Using SevenNet 0.13.0 with SevenNet-l3i5, I looked for the share of N replaced by O at which the bulk modulus of La4B2N5 (C2/m) came to 114.8 GPa, allowing a deviation of 1.0 GPa. Only the settings 40, 60, 80 and 100 % were available for runs, so I could not check anything in between.

At 40 %, the first result was 135.2 GPa. The result from the first run, made at an end setting, was too high. Because no setting existed past that end, the search could only continue in one direction, and 60 % gave 126.0 GPa.

The last two runs, joined by a straight line, pointed to about 84 %. The closest setting I could use was 80 %, and it gave 114.3 GPa. That was within the tolerance of the target, so the search stopped there.